At which pressure does the static permittivity of AgPN2 (I-42d) come to 10.53, within 0.05? We run PBEsol calculations in VASP 6.6.1 to find out. At present the workflow accepts just the settings 0, 4, 8, 12 and 16 GPa.

At 12 GPa, the first calculation yields 10.69.

Since the value is too high and one point gives no direction, we make a second run at 4 GPa. It yields 11.17.

A straight line through the last two runs reaches the target at about 14.7 GPa. The nearest available setting is 16 GPa, and it gives 10.53.

This falls within the tolerance, which completes the search in three runs.